**Choosing the pressure that gives VPt (Pmma) a target lattice parameter c**

At which pressure does VPt (Pmma) reach a lattice parameter c of 4.7561 Å, within 0.0030 Å? This is answered with PBEsol calculations in GPAW. Only the settings 0, 2.5, 5 and 10 GPa are available for calculation.

The first run, at 10 GPa, gives 4.6934 Å. The last result was too low. The relevant physical fact is that pressure usually shortens the lattice parameters. Accordingly, 5 GPa was chosen next. This run gave 4.7222 Å. Drawing a straight line through the last two runs gives about -0.9 GPa. At 0 GPa, the nearest available setting, the result is 4.7540 Å. This result matches the target of 4.7561 Å within the tolerance. The search ends here, after three runs.